Here the goal is a band gap of 1.23 eV, to within 0.10 eV, among 10 crystals that contain zinc. I did the calculations one by one with LDA in the unnamed plane-wave code. For each candidate I already had the mean atomic mass, shown in this table.

| candidate | mean atomic mass (u) |
|---|---|
| Zn3Pd (I4/mmm) | 75.64 |
| TiZnO3 (R-3) | 32.25 |
| ZnSnN2 (Pna2_1) | 53.03 |
| ZnPt (P4/mmm) | 130.23 |
| ZnC2 (I4/mmm) | 29.80 |
| CdZnS2 (P3m1) | 60.48 |
| ZnAu (CsCl type) | 131.18 |
| Zn3Rh (I4/mmm) | 74.76 |
| ZrZn (CsCl type) | 78.30 |
| ZnGeP2 (I-42d) | 49.99 |

I chose the next candidate using a trend from earlier results: for crystals that contain zinc, a higher mean atomic mass mostly means a smaller band gap.

I started with Zn3Rh, which gives 0.00 eV. To bring the value up, TiZnO3 is chosen for its lower mean atomic mass (32.25 u). Result: 3.07 eV. A linear estimate from the last two results gives a mean atomic mass of roughly 57.73 u, so I went with CdZnS2 (60.48 u), the closest left, and got 1.30 eV. CdZnS2 comes out at 1.30 eV, on target. In total I needed three runs.